**Al2CoRu (P4/mmm): reaching a target lattice parameter a by varying the share of Co replaced by Rh**

Using the unnamed code with HSE06, we search for the share of Co replaced by Rh at which the lattice parameter a of Al2CoRu (P4/mmm) equals 4.181 Å to within 0.004 Å. The settings open to us are limited to 0, 33.3, 66.7 and 100 %, so only these can be considered.

We begin at 33.3 %, which gives 4.156 Å. The value is below the target. With only one run we cannot yet tell the direction, so we try 0 % next, which gives 4.123 Å. By a linear estimate through the last two runs, the target lies near 59 %. The run at 66.7 %, the nearest available setting, gives 4.182 Å. The run at 66.7 % gives 4.182 Å, close enough to 4.181 Å, and the search ends after three runs.